Target: a mean nearest-neighbour distance of 2.1176 Å, within 0.0300 Å. Candidates: 13 crystals of three elements. Each is calculated in turn with PBEsol, using GPAW.

The table lists the known mean atomic mass of each candidate.

\begin{tabular}{lr}
\hline
candidate & mean atomic mass (u) \\
\hline
HfTi3O8 (Pm) & 38 \\
PbTiO3 (Amm2) & 61 \\
Si3Ge4Pb (P-4m2) & 73 \\
InCo2Sb (P2\_1) & 89 \\
BaHfS3 (P4mm) & 82 \\
Ce2TiO6 (P-3m1) & 47 \\
TaNbCo6 (P4/mmm) & 78 \\
Cd2SeS (Pmn2\_1) & 84 \\
AlB2As3 (Imm2) & 46 \\
LaCu2Ge2 (I4/mmm) & 82 \\
Cu3AgPt2 (Pm) & 115 \\
AlInSe3 (R-3) & 76 \\
CrIn2O6 (P-31m) & 42 \\
\hline
\end{tabular}

Since earlier results for crystals of three elements mostly pair a higher mean atomic mass with a larger mean nearest-neighbour distance, the search is guided by the mean atomic mass. Starting with Ce2TiO6, the calculation gives 2.1604 Å. To lower the result, the next crystal has a lower mean atomic mass: AlB2As3, 46 u, giving 2.1374 Å. With this result the target 2.1176 Å is met, and this crystal is the answer.